Using VASP 6.6.1 with r2SCAN, the search determines the biaxial strain in the (001) plane at which the in-plane stress of Al2SbAs (P-4m2) equals -2.16 GPa, within a tolerance of 0.20 GPa. The available settings are -2, -1, +1 and +2 %, and runs at any other setting are not possible.

Starting at -1 %, the workflow obtains -1.05 GPa. The value obtained so far is too high. Because more stretching needs more tensile stress, the search moves to -2 %, which gives -2.18 GPa. This meets the target within the allowed tolerance, and the search ends with two runs in total.